Among 13 crystals of space group Cm, which has a density of 5.6 g/cm³? We accept a deviation of 0.1 g/cm³. The density comes from PBE calculations in VASP, one candidate at a time. The candidates and their known mean atomic mass are as follows.

| candidate | mean atomic mass (u) |
|---|---|
| GaSb2AsP2 | 75 |
| Sb4As2PNF2 | 72 |
| Cu2AuAsSeS3 | 72 |
| NbVMoO6 | 37 |
| Y3ScO6 | 41 |
| In4SbAs3 | 101 |
| MgBeO2 | 16 |
| Si9Sn | 37 |
| BaPbSO5 | 57 |
| Zr3Hf3CN5 | 74 |
| MnFeAs2O6 | 36 |
| Si4GeC | 33 |
| SiGe2PbS5 | 60 |

Earlier results on crystals of space group Cm show mean atomic mass and density rising together in most cases. So a higher mean atomic mass points to a higher density.

1. We start with Si9Sn, which gives 2.8 g/cm³.
2. This lies below the target. We move to a higher mean atomic mass and pick Cu2AuAsSeS3 (72 u). It gives 5.7 g/cm³.

So this crystal is the one. The search took two runs.